Question: at which biaxial strain in the plane normal to [001] does the volume per atom of BeSe (zinc blende) reach 16.60 Å³, within 0.03 Å³? Calculations with LDA in the unnamed plane-wave code answer it. Runs are available only at 0, +1, +1.5, +2 and +3 %.

First run: 0 %, giving 16.40 Å³. So far the value is too low. The search moves to +1 % because stretching a crystal usually gives it more volume. Result: 16.59 Å³. This is within the tolerance. The search ends.